The share of Ge replaced by Si at which ZrAgGe2 (P4/nmm) reaches a given density

To find the share of Ge replaced by Si at which ZrAgGe2 (P4/nmm) has a density of 6.9 g/cm³ (within 0.1 g/cm³), calculations were run with r2SCAN using VASP. The data set contains runs for 0, 37.5, 62.5, 75 and 100 %, and for no other settings.

The first setting tried is 37.5 %, and the result is 7.3 g/cm³. The value is above the target, and a single run does not show the direction to take. A second run at 0 % gives 7.9 g/cm³. A linear estimate from the last two runs gives about 62 %. The next run is therefore at 62.5 %, the nearest available setting, and the result is 6.9 g/cm³. Since this falls within the tolerance, the search is complete.